### Finding the strain along [001] under uniaxial stress for a target mean nearest-neighbour distance in Ga3SbAsP (Imm2)

This search concerns Ga3SbAsP (Imm2) and its mean nearest-neighbour distance. The target is 2.4594 Å, with a tolerance of 0.0005 Å. The setting to vary is the strain along [001] under uniaxial stress, and the runs use PBEsol in VASP. Calculations are available only at -1.2, 0, +1.2 and +2.4 %.

The first setting tried is 0 %. The calculation gives 2.4555 Å.
The current value is too low. From physics, stretching a crystal usually moves its atoms apart. The search therefore moves to +2.4 %. This run gives 2.4629 Å.
By a linear estimate, the target lies at about +1.3 %. We take the nearest available setting, +1.2 %. The result is 2.4591 Å.
The result lies within the tolerance. The search took three runs in total.

Here is the complete list of runs described above. They appear in the order in which they were carried out.

| strain (%) | mean nearest-neighbour distance (Å) |
|---|---|
| 0 | 2.4555 |
| 2.4 | 2.4629 |
| 1.2 | 2.4591 |